## Finding the strain along [001] under uniaxial stress that gives TaNb3As2P2 (Pmm2) a wanted density

Here we search for the strain along [001] under uniaxial stress that gives TaNb3As2P2 (Pmm2) a density of 8.43 g/cm³, within 0.01 g/cm³, using AM05 in SIESTA 5.4.2. Keep in mind that runs can be done at -1.2, 0, +1.2 and +2.4 % and nowhere in between.

The search begins at 0 %, which gives 8.52 g/cm³. Because stretching a crystal usually lowers its density, a value that is too high points to +1.2 %. That run gives 8.48 g/cm³. A straight line through the last two runs reaches the target at about +2.7 %. The nearest available setting is +2.4 %, which gives 8.43 g/cm³. The result is within the tolerance, so no more runs are needed. The search took three runs.